For LiGaO2 (P4/mmm), the minimum direct gap is to be brought to 1.191 eV, within 0.005 eV, by choosing the strain along [100] under uniaxial stress. Calculations with PBE in FLEUR at different settings settle the question. All structures had been relaxed with PBEsol before the properties were calculated with a different method. Calculations are available only at -3.6, -2.4, -1.2 and 0 %, so the answer has to be chosen from among these settings.

Starting at 0 %, the result is 1.213 eV. We started at one end of the available settings, and the value there is too high. Only the settings on the opposite side can help, so the next run uses -1.2 % and yields 1.190 eV. This is within the tolerance, so the search ends here after two runs.